**Target refractive index for GeO2 (P3_221): search over share of Ge replaced by Ti**

We search for the share of Ge replaced by Ti that brings the refractive index of GeO2 (P3_221) to 1.786, allowing 0.007, using PBE in VASP. Calculations can be done at 0, 33.3, 66.7 and 100 % only, which sets the resolution of the answer.

A first run at 100 % yields 1.913. Run one was made at the edge of the available settings. Its value was too high, which leaves settings on one side only. Setting 66.7 % comes next and gives 1.828. The value moved toward the target without reaching it. At 33.3 %, further on, the result is 1.789. The result is close enough to 1.786, and no further runs are needed.